**Volume per atom of KF (rock salt) as a function of share of K replaced by Rb**

At which share of K replaced by Rb does the volume per atom of KF (rock salt) come to 20.6 Å³, within 0.2 Å³? Calculations with PBEsol in VASP give the answer. Keep in mind that runs exist for 0, 25, 50, 75 and 100 % only.

The first run, at 75 %, gives 21.3 Å³. The result is above the target. A single run does not tell us the direction, so a second one follows at 100 %, giving 22.1 Å³. From a linear estimate based on the last two runs, the target should lie at about 53 %. Running at 50 %, the closest available setting, gives 20.5 Å³. With this result the target of 20.6 Å³ is met, and the search ends.